## Tuning the mean nearest-neighbour distance of HfSn3S8 (P2/m) by biaxial strain in the (001) plane

Task: find the biaxial strain in the (001) plane at which HfSn3S8 (P2/m) has a mean nearest-neighbour distance of 2.5603 Å (tolerance 0.0007 Å). Calculations are run with PBE+D3(BJ) in VASP. No settings other than -0.5, 0, +0.5 and +1 % can be run.

The search begins at 0 %, which gives 2.5644 Å. Because stretching a crystal usually moves its atoms apart, and the value obtained so far is too high, the search was moved to −0.5 %. This run gave 2.5600 Å. The result lies within the tolerance of the target, so the search was ended after two runs.